Selection of crystals that contain gallium by band gap

AM05 calculations in SIESTA 5.4.2 are used to find, among 17 crystals that contain gallium, one with a band gap of 3.4 eV. A result within 0.2 eV counts as a match. Candidates are calculated one by one. The crystal structures had been relaxed with PBEsol before these calculations. The mean atomic mass of each candidate is already known and listed below.

```
candidate	structure	mean atomic mass (u)
GaSe	I4/mcm	74.35
GaSbAsN	Pmm2	70.10
AlGaO3	C2/m	28.94
GaAlSb2	P3m1	85.06
Y2ScGaN4	R-3m	43.56
ScAl6GaN8	F-43m	24.29
Ga6Sb5As	P3m1	91.84
ZnGa6SiN8	P-42m	38.99
BaAlGaH2O3	P-62c	35.51
AlGa3Sb4	Pm	90.40
ScGaIn2N4	R-3m	50.04
AlGaIn2P4	I-4	56.28
AlGaO3	R32	28.94
AlGaO3	R-3c	28.94
Y5GaN6	P-6m2	49.86
MgAlGaO4	Imma	26.43
BaAlGaBr2O3	P-62c	55.23
```

Earlier results for crystals that contain gallium show that a higher mean atomic mass mostly goes with a smaller band gap. This guides the choice of candidates. First candidate: AlGa3Sb4, with a band gap of 0.2 eV. The result is below the target. The next candidate should have a lower mean atomic mass. ZnGa6SiN8, at 38.99 u, gives 1.8 eV. Too low. ScAl6GaN8 is chosen next for its lower mean atomic mass of 24.29 u. The result is 3.3 eV. The search ends with this crystal, after three runs. Its result is within the tolerance.